The task is to find the strain along [010] under uniaxial stress at which Si2GeO6 (C222) has a band gap of 4.483 eV, to within 0.005 eV. Each run uses PBE in GPAW 26.7.0. Runs can only be done at 0, +1, +2 and +3 %. Nothing in between is available.

Starting at 0 %, the calculation returns 4.505 eV. With the first run at an extreme setting giving too high a value, there was only one way to go, and +1 % was run next, giving 4.480 eV. This meets the tolerance, which ends the search after two runs. An exact value of 4.483 eV would lie at about +0.88 %, by interpolation between runs.